Our task is to locate the biaxial strain in the (11-20) plane that brings the volume per atom of BP (wurtzite) to 12.45 Å³, within 0.02 Å³, by means of GFN1-xTB calculations in tblite. The search is restricted to the settings at which runs can be performed, namely 0, +0.75, +1.5 and +2.25 %.

At 0 %, the initial run gives 11.98 Å³.

As the value found so far is too low and stretching a crystal usually gives it more volume, the search continues with +1.5 %. The result at this setting is 12.29 Å³.

A linear estimate from the last two results places the target near +2.27 %. We therefore run at +2.25 %, the nearest setting available, and obtain 12.45 Å³.

With 12.45 Å³ at +2.25 %, the target is met. The search required three runs.

We now collect the runs described above in a single table, keeping the order in which they were made.

```
strain (%)  volume per atom (Å³)
0                          11.98
1.5                        12.29
2.25                       12.45
```